The task is to pick out, among 10 crystals that contain niobium, one with a density of 5.5 g/cm³, within 0.2 g/cm³. Each candidate is calculated in turn with SevenNet-0 in SevenNet. The table below lists the mean atomic mass of each candidate, which is already known.

```
candidate              mean atomic mass (u)
TaNbCN (Pmm2)                          75.0
NbV5Ga2 (P-4m2)                        60.9
TaNbN2 (P-62m)                         75.5
NbP (WC type)                          61.9
Nb2V2WMo (C2/m)                        94.6
TaNbCN (P-6m2)                         75.0
Ca2NbFeO6 (P4/mmm)                     32.5
Hf2Ti2NbN5 (R3m)                       61.6
NbNiSi (half-Heusler)                  59.9
Nb3Rh (Pm-3n)                          95.4
```

Among crystals that contain niobium, the mean atomic mass and the density tend to rise together in earlier results, so a higher mean atomic mass points to a higher density. This helps decide where to look.

1. For NbV5Ga2, the first crystal tried, the result is 7.0 g/cm³.
2. That is too high, so the next candidate should have a lower mean atomic mass: NbNiSi, with 59.9 u. It gives 6.6 g/cm³.
3. Since the value is above the target, the search moves to a crystal with a lower mean atomic mass, namely Ca2NbFeO6 (32.5 u), which gives 4.2 g/cm³.

After three runs, the search ends without a match. Judging by the results gathered so far and the rule that steered the search, the crystal we are looking for should have its mean atomic mass somewhere between 32.5 u and 59.9 u, yet none of the candidates still untried falls in that window. The nearest result came from NbNiSi, at 6.6 g/cm³.